This search looked for a crystal among 9 crystals of space group P-4m2 whose maximum atomic spin moment was 3.05 μB to within 0.10 μB. Each candidate was calculated separately with PBEsol in VASP. For each candidate, mean nearest-neighbour distance was available from earlier calculations and is shown here.

| candidate | mean nearest-neighbour distance (Å) |
|---|---|
| Fe2Co3Pd3 | 2.55 |
| La2MnSb4 | 2.93 |
| Fe3Co3Pt2 | 2.56 |
| Fe3Co2Pt7 | 2.64 |
| VFeN2 | 1.85 |
| Fe2Co3Pt3 | 2.57 |
| KMnCuN2 | 2.13 |
| Fe2Co3Ni3 | 2.45 |
| CeIn3Hg2Rh | 2.86 |

For crystals of space group P-4m2, earlier results indicated that maximum atomic spin moment mostly rose with mean nearest-neighbour distance, with a larger mean nearest-neighbour distance giving a larger maximum atomic spin moment. Candidates were chosen accordingly.

The first candidate was Fe2Co3Pt3, with a maximum atomic spin moment of 2.92 μB. Since the last result fell short of the target, Fe3Co2Pt7 was tried next, as its mean nearest-neighbour distance of 2.64 Å was larger. It gave 3.05 μB. Its result lay close enough to the target of 3.05 μB, so this was the crystal that was looked for.